# Screening films with (100) faces to match a target ionisation energy

Which of 11 films with (100) faces had an ionisation energy of 7.09 eV, within 0.20 eV? To find out, we calculated the ionisation energy of one candidate at a time, using PBEsol in VASP 6.6.1.

The following table shows the mean nearest-neighbour distance for each candidate, taken from earlier calculations.

| candidate | crystal structure | film | mean nearest-neighbour distance (Å) |
|---|---|---|---|
| Zn2CdSeS2(100) | Imm2 | 5.9 Å | 2.35 |
| AlIn2N3(100) | Cmc2_1 | 15.3 Å | 1.97 |
| Al2InAsP2(100) | Imm2 | 4.0 Å | 2.36 |
| Zn5TeS4(100) | I-4m2 | 7.8 Å | 2.31 |
| SnO2(100) | rutile | 4.8 Å | 2.02 |
| NaZnSb(100) | P4/nmm | 4.4 Å | 2.76 |
| TiO2(100) | I4_1/amd | 7.5 Å | 1.85 |
| K2MgCl4(100) | I4/mmm | 9.8 Å | 2.63 |
| Ca4SbPO(100) | I4mm | 4.5 Å | 2.50 |
| In5As4P(100) | I-4m2 | 4.3 Å | 2.56 |
| ZrTiO4(100) | C2/m | 12.2 Å | 1.90 |

Among films with (100) faces, a larger mean nearest-neighbour distance had mostly gone together with a lower ionisation energy in earlier results. This pattern helped us decide which candidate to try.

The first candidate was K2MgCl4(100), and its ionisation energy came out as 6.29 eV. This was too low, so next we chose a crystal with a smaller mean nearest-neighbour distance: In5As4P(100), whose mean nearest-neighbour distance is 2.56 Å. It gave 5.13 eV. Here the rule of thumb failed: the result for In5As4P(100) was further from the target than before. Other things besides the mean nearest-neighbour distance played a part, so we went on. We were below the target. Following the rule of thumb, we tried Zn5TeS4(100), whose mean nearest-neighbour distance of 2.31 Å is smaller. The result was 5.06 eV. Against the rule of thumb, Zn5TeS4(100) took us further from the target. This showed that the mean nearest-neighbour distance alone did not decide the result, and the search went on. We were below the target. Following the rule of thumb, we tried AlIn2N3(100), whose mean nearest-neighbour distance of 1.97 Å is smaller. The result was 5.31 eV. The last value was too low, so we looked for a smaller mean nearest-neighbour distance. With 1.85 Å, TiO2(100) fit, and it gave 7.21 eV. That was close enough, and we had found the crystal we were after.